Dependence of the density of states near the Fermi level of ZrAlNi (P-62m) on share of Zr replaced by Hf

Target: a density of states near the Fermi level of 0.541 states/eV per atom ± 0.007 states/eV per atom for ZrAlNi (P-62m). Setting varied: share of Zr replaced by Hf. Method: PBE in SIESTA 5.4.2. The structures had been relaxed with PBEsol before these calculations. Runs are available only at 0, 33.3, 66.7 and 100 %.

We begin at 0 % and obtain 0.562 states/eV per atom. With the first run at an end of the range and its result too high, the remaining candidates lie on one side. 33.3 % is run next and gives 0.525 states/eV per atom. The available settings do not reach 0.541 states/eV per atom within the tolerance. It lies between the results for 0 % and 33.3 %, which are neighbours. 33.3 % is nearest, with 0.525 states/eV per atom. By linear interpolation, the target corresponds to about 19 %.